Which pressure brings AlGaIn4As6 (Cm) to the desired minimum direct gap

I looked for the pressure at which AlGaIn4As6 (Cm) has a minimum direct gap of 0.65 eV, allowing 0.02 eV either way, using r2SCAN in GPAW. Runs are possible only at the following settings: 0, 1, 2, 3 and 4 GPa.

The starting point was 0 GPa, where the result was 0.46 eV.

2 GPa was tried next, because the first run, made at the end of the range of settings, gave a value that was too low and left candidates on one side only. It gave 0.64 eV.

With this result the target is met within the tolerance, after two runs.